At what number of layers does the electron affinity of WSe2 (P6_3/mmc) reach 4.019 eV, within 0.010 eV? Calculations with vdW-DF-C09 in SIESTA 5.4.2 answer the question. A separate method, rev-vdW-DF2, was used to relax the structures first. The calculations could be run only at 1, 2, 3 and 5 layers.

A first run at 2 layers returns 3.874 eV. This falls short of the target. With only one run, the right direction is unknown. A second run at 3 layers gives 3.958 eV. That was the right direction, just too short a step. So we push on to 5 layers. The result is 4.022 eV. This result is close enough to the target of 4.019 eV. The search is over after three runs.